Finding the pressure at which CaF2 (fluorite) reaches a given minimum optical phonon frequency

We seek the pressure at which CaF2 (fluorite) has a minimum optical phonon frequency of 303.41 cm⁻¹. A deviation of 5.00 cm⁻¹ is accepted. The minimum optical phonon frequency is calculated with PBEsol, using Quantum ESPRESSO 7.5. The choice of setting is limited. A run can be made at 0, 4, 8 and 16 GPa only.

We begin at 4 GPa. The result is 279.20 cm⁻¹.

This is too low. One run does not show which way to go. A second run is therefore made at 8 GPa. It gives 304.18 cm⁻¹.

This is within the tolerance. No further run is needed.